The task here is to pick out, from 14 crystals that contain molybdenum, one with a Fermi velocity of 3.90 ×10⁵ m/s to within 0.20 ×10⁵ m/s. The Fermi velocity is calculated one crystal after another, using LDA in Elk 10.4.9. All structures come from an earlier relaxation with r2SCAN.

For reference, the mean atomic mass of each candidate, known beforehand:

\begin{tabular}{lr}
\hline
candidate & mean atomic mass (u) \\
\hline
NbVMo2 (P4/mmm) & 83.94 \\
MoN (zinc blende) & 54.98 \\
VMo3 (Immm) & 84.70 \\
NbMo3 (Cmmm) & 95.19 \\
NbWMo2 (P4/mmm) & 117.16 \\
PtMo (Pmma) & 145.52 \\
TiMo3 (Immm) & 83.93 \\
TiMo (C2/m) & 71.91 \\
TiMo (CsCl type) & 71.91 \\
MoSiC2 (P3m1) & 37.01 \\
NbMo3 (Immm) & 95.19 \\
Nb3Mo (Fm-3m) & 93.67 \\
CrMoSiC (R3m) & 47.01 \\
TiMoCN (P3m1) & 42.46 \\
\hline
\end{tabular}

Guide for the choice: in earlier results for crystals that contain molybdenum, those with a higher mean atomic mass mostly also have a higher Fermi velocity. I started with CrMoSiC, which gives a Fermi velocity of 3.03 ×10⁵ m/s. That's too low, so next is a crystal with a higher mean atomic mass: MoN, at 54.98 u. It gives 3.81 ×10⁵ m/s. So this crystal is the one, and no further candidates need checking.